### A search for a wanted volume per atom among crystals that contain calcium

The task is to find, among 10 crystals that contain calcium, a crystal with a volume per atom of 17.566 Å³. The tolerance is 0.900 Å³. The calculations use PBEsol in VASP, one candidate at a time.

We know the mean atomic mass of each candidate in advance. The table shows these values.

| candidate | structure | mean atomic mass (u) |
|---|---|---|
| Ba2SrCa3Hg4 | Pm | 128.5 |
| Ca2MgPN | P4/mmm | 29.9 |
| CaHfPt10 | P6/mmm | 180.8 |
| Ba2SrCaTi4O12 | I4mm | 39.3 |
| CaTi2SnO6 | Fm-3m | 35.1 |
| Ba2Ca2ZnPd3O8 | P4/mmm | 54.2 |
| CaLa3 | Cu3Au type | 114.2 |
| SrCaF4 | Imma | 33.9 |
| Ca2Ge | Pnma | 50.9 |
| Ca2SeS | P-6m2 | 47.8 |

We use a rule from earlier results for crystals that contain calcium. In these crystals, the volume per atom mostly rises with the mean atomic mass. So a higher mean atomic mass points to a larger volume per atom.

The first candidate is Ca2SeS. Its volume per atom comes out at 29.244 Å³. The value lies above the target. So the next candidate should have a lower mean atomic mass. We take Ca2MgPN, whose mean atomic mass is 29.9 u. The result is 18.331 Å³. This crystal meets the target within the tolerance. No further candidates are needed.